Tuning the volume per atom of SrScSi2Sn2 (Amm2) by biaxial strain in the (001) plane

Target: a volume per atom of 23.52 Å³ for SrScSi2Sn2 (Amm2), within 0.03 Å³. The setting varied is biaxial strain in the (001) plane, and the volume per atom is calculated with PET-OMat-S using UPET. Only the following settings can be checked: -1.5, -1, -0.5 and 0 %.

Run 1 was made at −0.5 % and gave 23.70 Å³. Current result: too high. It is known that stretching a crystal usually gives it more volume. That points to −1.5 %, which gives 23.44 Å³. From the last two points, a linear estimate places the target at about −1.19 %. The run at −1 %, the closest setting, returns 23.57 Å³. Since the results for −1.5 % and −1 % enclose the target of 23.52 Å³ and both lie outside the tolerance, no available setting works. Of the two, −1 % is closer, giving 23.57 Å³. A straight line between them meets the target near −1.19 %.